Goal: find the pressure at which the lattice parameter a of Al2CoAg (Heusler) reaches 5.8937 Å, within 0.0050 Å. Calculations with PBEsol in VASP 6.6.1 are used to answer this. Runs can be done at 0, 2.5, 5, 7.5 and 10 GPa only.

A first run is made at 0 GPa and gives 6.0004 Å. With the value too high and the fact that pressure usually shortens the lattice parameters, 2.5 GPa is the next setting to run. It yields 5.9680 Å. The target should fall at about 8.2 GPa, going by a straight line through the last two runs. 7.5 GPa is the nearest available choice and gives 5.9097 Å. From the last two runs, a linear estimate gives roughly 8.9 GPa. The closest setting that can be run is 10 GPa, and it yields 5.8834 Å. Outcome: nothing within tolerance. Results for the neighbouring settings 7.5 GPa and 10 GPa lie on either side of 5.8937 Å. 10 GPa comes closest with 5.8834 Å, and a straight line between the two reaches the target at about 9.0 GPa.